At what share of Ti replaced by V does the density of TiO2 (Pbca) reach 4.313 g/cm³ within 0.020 g/cm³? Runs with r2SCAN in the unnamed code settle this. Calculations are available only at 0, 37.5, 50, 87.5 and 100 %, so the answer must be chosen from these settings.

In the first run, at 87.5 %, the value obtained is 4.455 g/cm³. With the value above the target and no slope available from one run, a second run is made at 37.5 %, giving 4.255 g/cm³. From a linear estimate based on the last two runs, the target should lie near 52 %. The run at 50 %, the nearest available setting, gives 4.305 g/cm³. The target of 4.313 g/cm³ is thereby reached within the tolerance, after three runs in total.